**Screening crystals of four elements for a target effective electron mass**

Among 13 crystals of four elements, a crystal with an effective electron mass of 0.38 mₑ, within 0.02 mₑ, is sought. Each candidate is calculated in turn with GLLB-SC using GPAW 26.7.0. The calculations used structures previously relaxed with PBEsol. Values of minimum direct gap for all candidates are available from previous calculations:

| candidate | structure | minimum direct gap (eV) |
|---|---|---|
| LiZnPO4 | I-4 | 8.194 |
| MgZn5Te2S4 | P3m1 | 0.922 |
| Sr2SeSO2 | Cc | 2.551 |
| Sc2GaInSe6 | R3 | 1.270 |
| BaSrAsI | R3m | 2.943 |
| SiGe3Sn2N8 | Cm | 2.214 |
| SiGeN2O | P2_1 | 6.175 |
| Al2GaAsP2 | P3m1 | 2.679 |
| SrCdBiF | P4/nmm | 0.981 |
| Ge5Te2Se2S | Cm | 0.558 |
| MgBeHg2S4 | P3m1 | 1.080 |
| Ba2ZrHfO6 | P4/mmm | 6.455 |
| HfTiPb2O6 | R3m | 4.432 |

Earlier results for crystals of four elements show that a larger minimum direct gap mostly comes with a larger effective electron mass. This trend guides the choice of candidates. For SiGe3Sn2N8, the first candidate, the effective electron mass comes out as 0.19 mₑ. Too low. Moving to a larger minimum direct gap, the next candidate is BaSrAsI (2.943 eV), with a result of 0.46 mₑ. A straight line through the last two results puts the target at a minimum direct gap of about 2.727 eV. Of the remaining candidates, Al2GaAsP2 comes nearest (2.679 eV) and gives 0.34 mₑ. The search ends without a match. From the results so far and the rule that guided the search, the wanted crystal should have a minimum direct gap between 2.679 eV and 2.943 eV, but none of the untried candidates lies in that interval. The closest result was that of Al2GaAsP2, at 0.34 mₑ.